### Which strain along [001] under uniaxial stress gives GaP (zinc blende) the wanted band gap

Runs with MN15-L in VASP determine at which strain along [001] under uniaxial stress the band gap of GaP (zinc blende) equals 1.76 eV, within 0.01 eV. The crystal structures come from a prior relaxation with r2SCAN. We can run calculations only at 0, +1.5, +3 and +4.5 %.

A first run at 0 % returns 1.84 eV.

An extreme setting gives the first value, and that value is too high. The search therefore continues on the one remaining side with +3 %, which returns 1.69 eV.

A straight line through the two latest results meets the target near +1.6 %, so the next run uses +1.5 % and returns 1.76 eV.

The target of 1.76 eV is met within the tolerance, so no further run is needed.